In this section, the biaxial strain in the (0001) plane was sought at which the strain normal to the plane of GeSn (R3m) reached -0.34 % to within 0.07 %. The runs were made with PBE+D3 in CP2K 2026.2. No settings other than -1.6, -0.8, +0.8 and +1.6 % could be used for the runs.

Starting at -1.6 %, the calculation gave 0.74 %. The current result was too high. As a crystal that is stretched in a plane usually gets thinner across it, the setting was moved to -0.8 %, where the value came out at 0.37 %. By a linear estimate through the last two points, the target lay at about +0.74 %. At +0.8 %, the nearest setting that could be used, the result was -0.35 %. With -0.35 % at +0.8 %, the target was met, and no further runs were needed. The search had taken three runs.